**A target density among crystals that contain nickel**

Among 12 crystals that contain nickel, I look for one with a density of 9.18 g/cm³, allowing 0.30 g/cm³ either way. Each candidate is calculated separately with r2SCAN in the unnamed plane-wave code. For every candidate I already know the mean atomic mass, as the following table shows.

| candidate | structure | mean atomic mass (u) |
|---|---|---|
| NiIrRu2Si8 | R3m | 56 |
| Ti2NiPdSi4 | Pm | 47 |
| NiCu3O4 | Fmmm | 39 |
| Co2NiSe4 | spinel | 70 |
| Ta2CoNi | Pmmm | 120 |
| NiPt3Si3Ge | Pm | 100 |
| Ta2Ni3 | P4/nmm | 108 |
| NiCu3 | I4/mmm | 62 |
| MnNi2PtMo4 | P4/mmm | 94 |
| AlNiRu2 | F-43m | 72 |
| TiNi4GeO8 | F-43m | 35 |
| Ti4Ni5SiGe2 | C2 | 55 |

Earlier results on crystals that contain nickel link a higher mean atomic mass to a higher density in most cases, and I rely on that when picking candidates.

1. For Co2NiSe4, the first crystal I calculate, the result is 6.90 g/cm³.
2. The result lies below the target. Next I take MnNi2PtMo4, with a higher mean atomic mass of 94 u, and obtain 11.55 g/cm³.
3. The linear estimate from the last two results is a mean atomic mass of about 82 u. Among the remaining crystals, AlNiRu2 with 72 u is nearest, and its result is 9.23 g/cm³.

With this crystal I have found the one with 9.18 g/cm³, after three runs in all.